Among 10 crystals of four elements, a minimum direct gap of 2.10 eV (tolerance 0.09 eV) is sought. Each candidate is calculated in turn with vdW-DF-cx using Quantum ESPRESSO. The structures used here come from an earlier relaxation with r2SCAN. Each candidate's mean atomic mass is available in advance, as listed here.

```
candidate	structure	mean atomic mass (u)
LaScAl2O6	Imm2	33.38
LaScB2Te6	R-3	97.11
GaAgSnS4	I-4	60.65
Y2AlIn3N6	Cm	52.77
Cd4TeSeS2	Cm	90.04
NaGaSnS4	I-4	48.52
Y2GaIn3N6	Cm	56.34
LaScB2S6	R-3	39.78
AlIn2As2P	Cm	72.91
NaLiSn4Cl10	I422	53.70
```

The choice follows a trend seen in earlier results for crystals of four elements: where the mean atomic mass is higher, the minimum direct gap is mostly smaller.

First calculated: Y2AlIn3N6, at 0.54 eV. To bring the value up, LaScAl2O6 is taken next, with a lower mean atomic mass of 33.38 u. It gives 3.69 eV. Joining the last two results by a straight line, the target corresponds to a mean atomic mass near 43.17 u. Next is LaScB2S6, at 39.78 u, giving 2.04 eV. This is the crystal sought, and the search ends.